Using PET-OMat-S in UPET 0.3.1, we look for the strain along [001] under uniaxial stress at which the volume per atom of TiVCo2Si2 (Pmc2_1) equals 12.47 Å³ to within 0.01 Å³. We can run the calculation at -2.4, -1.2, 0, +1.2 and +2.4 %, and at no other setting.

We start at -2.4 % and obtain 12.42 Å³.
The result so far is too low, and stretching a crystal usually gives it more volume. On that basis the search continues with 0 %, which returns 12.52 Å³.
The last two points, joined by a straight line, suggest about -1.2 %. We take the nearest available setting, -1.2 %, which gives 12.47 Å³.
The result lies within the tolerance, which completes the search after three runs.